A series of PET-OMat-S calculations with UPET 0.3.1 was used to identify the pressure at which the mean nearest-neighbour distance of Mg3Zn2Cd3S8 (C2/m) comes to 2.5859 Å, within 0.0030 Å. Calculations are available only at the following settings: 0, 1.5, 3, 4.5 and 6 GPa.

The first setting, 0 GPa, gives a value of 2.6125 Å. It is known that pressure usually brings the atoms closer together. As the value so far was too high, the search moved to 1.5 GPa, where the result was 2.6015 Å. The straight line through the last two points meets the target at roughly 3.6 GPa. We therefore ran 3 GPa, the nearest available setting, and obtained 2.5878 Å. This lies within the tolerance of the target value, and the search therefore stops here.

All of the calculations discussed in this section are listed below in the order of execution.

| pressure (GPa) | mean nearest-neighbour distance (Å) |
|---|---|
| 0 | 2.6125 |
| 1.5 | 2.6015 |
| 3 | 2.5878 |